## Setting the mean nearest-neighbour distance of AlGa2As2P (Imm2) through the strain along [001] under uniaxial stress

Goal: the strain along [001] under uniaxial stress at which AlGa2As2P (Imm2) has a mean nearest-neighbour distance of 2.4310 Å, within 0.0006 Å. Calculations with PBE in VASP. Choice of setting is restricted to -1.2, 0, +1.2 and +2.4 %.

At 0 % the result is 2.4230 Å. So far the value is too low. It is known that stretching a crystal usually moves its atoms apart, so the next run uses +2.4 % and gives 2.4313 Å.

This is within tolerance, and the search ends after two runs. An interpolation between runs puts exactly 2.4310 Å at about +2.31 %.